# Finding the strain along [100] under uniaxial stress at which Ba2TiPbO6 (Amm2) reaches a target volume per atom

Here is how I found the strain along [100] under uniaxial stress at which Ba2TiPbO6 (Amm2) has a volume per atom of 14.296 Å³, to within 0.005 Å³. All runs were done with r2SCAN+rVV10 in the unnamed plane-wave code. I should add that I can only run the calculations at -4.5, -3, -1.5 and 0 % and at nothing in between.

To begin with I tried −3 %, which gave 14.310 Å³. The value so far was too high, and since stretching a crystal usually gives it more volume, the next setting had to lie on the side that corrects this. I chose −4.5 %, which gave 14.293 Å³.

Since this lies within the tolerance, the search was complete after two runs. Interpolating between the runs, exactly 14.296 Å³ would be reached at about −4.24 %.